Tuning the volume per atom of MgZnBi4O12 (Pm) by biaxial strain in the (001) plane

The aim was to find the biaxial strain in the (001) plane at which the volume per atom of MgZnBi4O12 (Pm) reached 13.36 Å³, within 0.03 Å³. This was done with PET-OMat-S+D3(BJ) calculations in UPET. Only the settings -1.6, -0.8, 0, +0.8 and +1.6 % were available for the runs.

The search began at 0 %, which gave 13.65 Å³.

The result up to this point had been too high. As stretching a crystal usually gives it more volume, -1.6 % lay on the side that should correct this, and it gave 13.35 Å³.

The result lay within the tolerance of the target, so the search for 13.36 Å³ was complete after two runs.